Which strain along [11-20] under uniaxial stress brings the volume per atom of ZrSiC2 (P3m1) to 13.268 Å³? We accept anything within 0.008 Å³. To find out, we run PBEsol in Quantum ESPRESSO. Nothing between the listed points is computed. The available settings are -1.2, 0, +1.2 and +2.4 %.

First try: 0 %. That gives 13.169 Å³. Right now we are too low. From physics, stretching a crystal usually gives it more volume. So the next run should use +1.2 %. That run gives 13.223 Å³.

Draw a straight line through the last two runs. It hits the target at about +2.2 %. The nearest setting we can use is +2.4 %, and it gives 13.270 Å³. This is close enough to 13.268 Å³. We are done, after three runs.